Among 10 crystals of space group Fm-3m that contain fluorine, we look for one with a lattice parameter a of 9.9358 Å, to within 0.0500 Å. Candidates are calculated one after another with PBEsol in VASP. The table below gives the known mean atomic mass of each candidate.

```
candidate  mean atomic mass (u)
Rb2MoF6                      42
CsK2AlF6                     35
Cs3SbF6                      63
Rb2InBiF6                    61
K2InTlF6                     51
SiH8N2F6                     10
SnF3                         44
Na3AsF6                      26
RbK2YF6                      37
Cs3GaF6                      58
```

The choice is guided by earlier results for crystals of space group Fm-3m that contain fluorine: in these, a higher mean atomic mass mostly comes with a larger lattice parameter a.

CsK2AlF6 is calculated first and gives 9.0568 Å. Too low. Next is a crystal with a higher mean atomic mass, namely Rb2InBiF6 (61 u), which gives 9.5503 Å. Since the value is below the target, we move to a higher mean atomic mass and take Cs3SbF6, whose mean atomic mass is 63 u. The result is 9.9066 Å. The result is within the tolerance, so this is the crystal that was looked for.